Searching films with (10-10) faces for a target ionisation energy

We have 12 films with (10-10) faces and want one whose ionisation energy is 5.84 eV, give or take 0.04 eV. The ionisation energy is calculated with PBE in GPAW, one candidate at a time.

Here is the band gap of every candidate, as found in earlier calculations.

| candidate | crystal structure | film | band gap (eV) |
|---|---|---|---|
| AlP(10-10) | wurtzite | 13.5 Å | 1.8 |
| ZnS(10-10) | P6_3mc | 11.1 Å | 0.9 |
| Zn3Cd3TeSe3S2(10-10) | P31m | 6.3 Å | 2.0 |
| PbS(10-10) | P6_3mc | 14.2 Å | 0.6 |
| CdSe(10-10) | wurtzite | 3.8 Å | 1.7 |
| MgO(10-10) | wurtzite | 8.6 Å | 2.8 |
| ZnHgSe2(10-10) | P6_3mc | 7.3 Å | 0.7 |
| Zn3Te2Se(10-10) | – | 11 Å, Se at the surface | 1.4 |
| ScInS3(10-10) | P6_3/mmc | 10.8 Å | 1.0 |
| LiMgP(10-10) | P-62m | 17.0 Å | 0.4 |
| MgTe(10-10) | – | 12 Å, Te at the surface | 2.4 |
| MgZn3O4(10-10) | – | 11 Å, Mg at the surface | 1.2 |

Earlier results for films with (10-10) faces show that those with a larger band gap mostly have a higher ionisation energy. We use this to guide the choice. The first candidate is CdSe(10-10), and it gives 5.64 eV. Too low. Going to a larger band gap, we tried Zn3Cd3TeSe3S2(10-10) (2.0 eV) and got 5.79 eV. The value is too low, so we went for MgTe(10-10), which has a larger band gap of 2.4 eV. It gives 5.82 eV. With that, we have found the crystal we wanted, and no further candidates need checking.